**Reaching a target minimum direct gap in CuBiF4 (R-3m) by varying the pressure**

Which pressure gives CuBiF4 (R-3m) a minimum direct gap of 1.077 eV, within 0.010 eV? We find out by calculation with r2SCAN in VASP 6.6.1. Only the settings 0, 2.5, 5, 7.5 and 10 GPa are open to us.

At 2.5 GPa, the first run yields 1.149 eV.

This value is too high. One run does not show which way to go. So a second run is made at 0 GPa, and it gives 1.077 eV.

The target was 1.077 eV. This result lies within the tolerance, so we stop after two runs.